To find which of 9 crystals that contain oxygen came to a volume per atom of 31.75 Å³, within 0.80 Å³, candidates were calculated singly in the unnamed plane-wave code with PBE. Below, the already known mean atomic mass is listed for every candidate.

\begin{tabular}{lrr}
\hline
candidate & structure & mean atomic mass (u) \\
\hline
Sr3Ta2O & P6/mmm & 106.79 \\
Na2Al2O & P4/mmm & 23.19 \\
In7O & P-3m1 & 102.47 \\
AlO2 & P1 & 19.66 \\
CuO & zinc blende & 39.77 \\
KNbO3 & cubic perovskite & 36.00 \\
Li2O & P6/mmm & 9.96 \\
Cu3O2 & P-6m2 & 44.53 \\
ZnCd3SO & P4/mmm & 75.11 \\
\hline
\end{tabular}

The choice of candidates followed earlier results for crystals that contain oxygen, in which a higher mean atomic mass mostly came with a larger volume per atom. The calculation for Sr3Ta2O, the starting candidate, gave 46.42 Å³. Too high. The search moved to a lower mean atomic mass and chose ZnCd3SO, at 75.11 u, which gave 23.10 Å³. To raise the value, In7O was calculated next, its mean atomic mass being 102.47 u and thus higher. The result was 24.65 Å³. After three runs, the search ended without a match. The results so far and the rule that guided the search placed the mean atomic mass of the wanted crystal between 102.47 u and 106.79 u, but none of the untried candidates fell in that range. The closest result was that of In7O, at 24.65 Å³.